# Controlling the electronic permittivity of SiC (P6_3mc) through the biaxial strain in the (10-10) plane

The question addressed here was at which biaxial strain in the (10-10) plane the electronic permittivity of SiC (P6_3mc) would equal 7.165 to within 0.004. It was answered with PBEsol calculations in the unnamed code. The grid of settings comprised -1, -0.5, 0, +0.5 and +1 % only.

The search began at 0 %, where the value was 7.183. Since the value was above the target and one run gave no indication of direction, a second calculation was performed at +1 %, yielding 7.231.

A straight line through the last two runs reached the target at about -0.37 %. The nearest available setting was -0.5 %, which gave 7.162. This agreed with the target of 7.165 within the tolerance, and no more runs were needed after three runs.